BN (P6_3/mmc): matching a target minimum direct gap by adjusting the strain along [0001] under uniaxial stress

We want to find the strain along [0001] under uniaxial stress that brings the minimum direct gap of BN (P6_3/mmc) to 3.55 eV, give or take 0.01 eV, using rev-vdW-DF2 in VASP. Runs can be done at -1.5, -0.75, 0, +0.75 and +1.5 %, but not at any setting in between or beyond.

A first calculation at 0 % yields 3.52 eV. We are below the target, and with only one run we cannot say which way to go. Trying +1.5 % gives 3.60 eV. A linear estimate from the last two runs points to about +0.56 %. We use +0.75 %, the nearest setting we can run, and obtain 3.56 eV. That falls close enough to 3.55 eV, and the search is done.